### Finding the biaxial strain in the (001) plane that gives Hf6TaNbC8 (C2/m) a chosen density

The question is what biaxial strain in the (001) plane brings the density of Hf6TaNbC8 (C2/m) to 13.085 g/cm³, give or take 0.040 g/cm³. It is settled by PBEsol calculations in GPAW. No setting other than -4.5, -3, -1.5 and 0 % can be run.

A first run is made at -4.5 %. It gives 13.381 g/cm³. -1.5 % is tried next because the value so far is too high and stretching a crystal usually lowers its density. The result is 12.808 g/cm³. A straight line through the two latest points meets the target at roughly -3.0 %. Next is -3 %, the nearest available, giving 13.091 g/cm³. That is within the tolerance, so the search ends here.